Looking for a target density of states near the Fermi level among crystals that contain cobalt

Which of these 14 crystals that contain cobalt reaches a density of states near the Fermi level of 0.79 states/eV per atom (within 0.05 states/eV per atom)? We check one candidate after another with PBE calculations in FLEUR. The structures used here come from an earlier relaxation with LDA.

Known mean atomic mass of the candidates:

```
candidate   structure  mean atomic mass (u)
CoNiRuSi6        P3m1                    43
In2CoNi        P4/mmm                    87
CoNiPt2Si2       R-3m                    94
Al4CoNi2Ag     P4/mmm                    49
Mn3Co4           R-3m                    57
Fe2CoNiB4          Pm                    34
InCoCu           P3m1                    79
InCoCuAu        F-43m                   109
Co2Pd       CdI2 type                    75
CoWGe          P3_112                   105
CoPt             R-3m                   127
Co2RuSi       Heusler                    62
InTlCo4         P-6m2                    92
Co2PdSi6        P-3m1                    44
```

The choice is guided by a trend seen in earlier results for crystals that contain cobalt: the ones with a higher mean atomic mass mostly have a higher density of states near the Fermi level.

The first candidate, CoNiPt2Si2, gives 0.68 states/eV per atom.

The result is below the target, so we move to a higher mean atomic mass and try CoWGe, at 105 u. It gives 0.81 states/eV per atom.

This crystal meets the target of 0.79 states/eV per atom within the tolerance, and the search ends.